Calculations with PBEsol (Quantum ESPRESSO) were used to establish which thickness of a film with (110) faces brings the work function of Au (bcc) to 5.47 eV, with a tolerance of 0.01 eV. Only the settings 4.6, 6.9, 9.2 and 11.5 Å were accessible in the calculations.

The first run, at 11.5 Å, gives 5.19 eV. Here the opening run sat at a limit of the range and came out too low. The search therefore turns to the remaining side, where 9.2 Å gives 5.26 eV.

The last step went in the right direction but not far enough, so the next run is at 4.6 Å, which gives 5.47 eV. With this value inside the tolerance, the search is complete.